Search among crystals of 5 elements for a crystal with a specified band gap

To identify a crystal with a band gap of 2.40 eV (tolerance 0.10 eV) among 13 crystals of 5 elements, r2SCAN calculations were run in GPAW 26.7.0 for one candidate at a time. The formation energy of each candidate, known from earlier calculations, is listed below.

\begin{tabular}{lrr}
\hline
candidate & structure & formation energy (eV/atom) \\
\hline
Y4HfTi2SnO14 & C2/m & -3.50 \\
AlTlCu2SeS3 & P1 & -0.62 \\
NbW4MoSi8Ge4 & Amm2 & -0.21 \\
Mg2Cd2TeSeS2 & Amm2 & -1.07 \\
Al8In2Sb2As3P5 & Cm & -0.53 \\
YSc2AlInN5 & C2/m & -1.43 \\
Zr3Si4SnS2O14 & Pm & -2.72 \\
RbZn2BBr2O3 & R32 & -1.97 \\
Ti2TaPd3Si2Ge & Pm & -0.70 \\
Zn2Sn2SbAsP2 & P1 & -0.22 \\
Li4Mg2Sn2SeS7 & P1 & -1.22 \\
Mg2ZnAl3Sb3Te3 & Cm & -0.55 \\
Al2In3AsP2N2 & Pm & -0.33 \\
\hline
\end{tabular}

For crystals of 5 elements, previous results indicated that a higher formation energy was mostly accompanied by a smaller band gap. This trend was used to choose the next candidate. For AlTlCu2SeS3, the first crystal calculated, the result was 0.28 eV. The value was below the target. A crystal with a lower formation energy, Zr3Si4SnS2O14 at -2.72 eV/atom, was calculated next and yielded 2.34 eV. This matched the target of 2.40 eV within the tolerance, so this crystal was the one being looked for.